For IrMoO6 (P4/mmm), the pressure giving a mean nearest-neighbour distance of 1.853 Å (within 0.004 Å) is determined by PBE calculations in Quantum ESPRESSO 7.5. The available settings are limited to 0, 5, 10 and 20 GPa.

At 5 GPa, the first run yields 1.879 Å.

As the value is too high and pressure usually brings the atoms closer together, the next run uses 10 GPa. The result is 1.866 Å.

The change went the right way but fell short, so the next run is at 20 GPa, giving 1.844 Å.

The target of 1.853 Å lies between the results for 10 GPa and 20 GPa, which are neighbouring settings, yet neither result is within tolerance. The search ends without a match. The nearest result, 1.844 Å, comes from 20 GPa. Linear interpolation places the target at about 15.9 GPa.